Calculations with PBEsol in GPAW are used to find the biaxial strain in the (110) plane at which Sn (I4_1/amd) attains a Fermi velocity of 12.643 ×10⁵ m/s, to within 0.010 ×10⁵ m/s. Calculations are available only at the settings -0.5, 0, +0.5 and +1 %.

At +0.5 %, the initial run gives 12.748 ×10⁵ m/s. This value is too high, and a single run does not show which direction to take, so a second run is made at 0 %. It gives 12.843 ×10⁵ m/s. The last two runs, joined by a straight line, point to roughly +1.05 %. At +1 %, the closest setting that can be used, the result is 12.640 ×10⁵ m/s. The target of 12.643 ×10⁵ m/s is thereby met within the tolerance, and the search ends after three runs.

All runs described above appear in the table below, in the order of their execution.

```
strain (%)  mean Fermi velocity (×10⁵ m/s)
0.5                                 12.748
0                                   12.843
1                                   12.640
```